### Search over pressure for a chosen density of LaFeO3 (R-3c)

The question for this entry: at which pressure does the density of LaFeO3 (R-3c) reach 6.99 g/cm³, within 0.01 g/cm³? We answer it with PBEsol calculations in VASP. Runs are possible only at 0, 2, 4 and 6 GPa.

A first calculation at 0 GPa yields 6.83 g/cm³.
The value so far is too low. Since pressure raises the density, the next setting to try is 4 GPa, which gives 6.98 g/cm³.
This is within the tolerance, and the search is complete after two runs.